At which biaxial strain in the (0001) plane does the density of CrMoN2 (P-3m1) come to 8.01 g/cm³ within 0.02 g/cm³? This was determined from a series of PET-OMat-S calculations performed with UPET. Runs are available at -1.2, 0, +1.2 and +2.4 % and at no other settings.

The initial setting of 0 % results in 7.90 g/cm³.

Because stretching a crystal usually lowers its density, a result that is too low points towards -1.2 %. The calculation at that setting gives 8.02 g/cm³. This meets the target within the tolerance, and the search is therefore complete.